# Selecting from crystals that contain niobium by formation energy

Among 14 crystals that contain niobium, the search is for one with a formation energy of -1.4833 eV/atom within 0.0800 eV/atom, using PBEsol calculations in Quantum ESPRESSO, one candidate at a time.

Each candidate's mean nearest-neighbour distance, known from earlier calculations, appears in the following table.

```
candidate   structure  mean nearest-neighbour distance (Å)
Nb3C2N         P6_322                               2.2110
Nb4CN3           Pmmm                               2.1857
Nb2SnO6         P-3m1                               2.0560
ZrNbCN         P4/mmm                               2.2388
ScNbPb2O6      P4/mmm                               2.1357
NbAl2Ru3       P4/mmm                               2.6162
Na2NbSbO6      P4/mmm                               2.1285
Sr2NbSnO6      P4/mmm                               2.1856
TaNbC2         P4/nmm                               2.2114
ZrNbO4           P2_1                               2.0639
Ti2NbCN2         Immm                               2.1296
KLiTaNbO6       F-43m                               2.1384
Li4NbO4          I4/m                               1.9229
HfNb2Pb3O9       Cmmm                               2.1832
```

In earlier results for crystals that contain niobium, the formation energy is mostly higher where the mean nearest-neighbour distance is larger. This is used to choose the next candidate.

Starting with Na2NbSbO6, the calculation gives -2.0443 eV/atom.

The value lies below the target, so the search turns to a larger mean nearest-neighbour distance and takes ZrNbCN, at 2.2388 Å. This gives -1.2488 eV/atom.

Drawing a straight line through the two latest results gives a mean nearest-neighbour distance of about 2.2063 Å. Among the remaining crystals, Nb3C2N (2.2110 Å) is nearest, with a result of -0.8207 eV/atom.

Moving away from the target, the result for Nb3C2N goes against the rule of thumb, and the mean nearest-neighbour distance is evidently not all that counts. The search goes on. Since the result is above the target, the next candidate has a smaller mean nearest-neighbour distance. The choice is Ti2NbCN2 (2.1296 Å), which gives -1.4552 eV/atom.

Its value matches the target of -1.4833 eV/atom within the tolerance, so the search ends here.